The thickness of a film with (10-10) faces at which Ta2C (CdI2 type) reaches a target surface energy

The question here is which thickness of a film with (10-10) faces gives Ta2C (CdI2 type) a surface energy of 3.930 J/m², to within 0.004 J/m². Calculations with PBEsol, run in VASP, are used to answer it. Calculations are available only at the following settings: 5.4, 8, 10.7 and 13.4 Å.

We begin at 5.4 Å, which yields 3.830 J/m². The starting setting was the most extreme one available, and the value it produced was too low. It follows that the answer must lie among the settings on one side only. The next step therefore takes 8 Å, with the result 3.918 J/m². The value moved toward the target but did not reach it. Going further, to 10.7 Å, gives 3.928 J/m². The result lies close enough to the target of 3.930 J/m², and the search stops after three runs.